For HfO2 (rutile), we look for the pressure that brings the static permittivity to 24.2, to within 0.2, using PBE calculations in VASP. For this, the options are 0, 3, 6 and 12 GPa, with nothing outside that list.

Run one is at 0 GPa and comes out at 28.3. Run one used an extreme setting, and its value was too high. That leaves settings on one side only, and 3 GPa comes next, giving 26.7. The last two runs, joined by a straight line, suggest about 7.7 GPa. At 6 GPa, the nearest setting on offer, the result is 25.6. By a linear estimate from the last two points, the target sits at about 9.8 GPa. The run at 12 GPa, the closest available, gives 24.1. This is close enough to 24.2, and the search ends.